Search over thickness of a film with (001) faces for a target net spin moment per atom of Fe (bcc)

I wanted to find the thickness of a film with (001) faces at which Fe (bcc) had a net spin moment per atom of 2.43 μB, to within 0.01 μB, and ran PBE calculations in VASP to find it. The calculations could only be run at 5.7, 8.5, 11.3 and 14.2 Å.

Starting at 11.3 Å, I got 2.53 μB. This was too high. With only one result I could not tell which way to move, so the second run was at 8.5 Å, giving 2.64 μB.

The step had been in the wrong direction, so I turned around and ran 14.2 Å on the other side. That gave 2.43 μB. With that run inside the tolerance, the search was complete after three runs.